This search uses HSE06 in the unnamed plane-wave code to calculate the maximum zone-centre phonon frequency without LO shift of 9 crystals that contain silver, one at a time, until one comes to 123.5 cm⁻¹ within 7.0 cm⁻¹.

From previous calculations, the mean nearest-neighbour distance of every candidate is known. The table lists them.

```
candidate        structure  mean nearest-neighbour distance (Å)
AgRu             CsCl type                               2.6988
ZnAg2SiSe2S2            C2                               2.3117
Cu5Ag               P4/mmm                               2.5652
AgGaS2               I-42d                               2.3609
AlCd2AgSe4           I-42m                               2.5003
CuAg                  Pmmn                               2.6987
MgAg2GeSe4             I-4                               2.4745
Cu2Ag               P4/nmm                               2.5387
In2Ag         antifluorite                               2.8835
```

The choice is guided by a trend seen earlier for crystals that contain silver: those with a larger mean nearest-neighbour distance tend to have a lower maximum zone-centre phonon frequency without LO shift. First up is CuAg, which gives 186.7 cm⁻¹. That is too high, so a crystal with a larger mean nearest-neighbour distance is next: In2Ag, whose mean nearest-neighbour distance is 2.8835 Å. It gives 124.4 cm⁻¹. That matches 123.5 cm⁻¹ closely enough, so this crystal is the one.